# Finding the biaxial strain in the (110) plane that gives a target band gap for Bi2SeO2 (I4/mmm)

The aim is the biaxial strain in the (110) plane at which Bi2SeO2 (I4/mmm) has a band gap of 1.139 eV (tolerance 0.010 eV). Runs were done with HSE06@PBE in GPAW. The input structures are PBEsol-relaxed. The setting can only take the values 0, +1.2, +2.4 and +3.6 %.

The initial calculation at +3.6 % gives 1.057 eV. Too low at the extreme setting means the remaining settings are all on one side. The next run uses +2.4 % and returns 1.109 eV. The last two runs, joined by a straight line, reach the target at roughly +1.7 %. At +1.2 %, the nearest possible setting, the result is 1.157 eV. No setting hits the target. +1.2 % and +2.4 % are neighbours and bracket 1.139 eV, but neither result is within the tolerance. The closest is +1.2 %, at 1.157 eV. Linear interpolation between the two puts the target at about +1.6 %.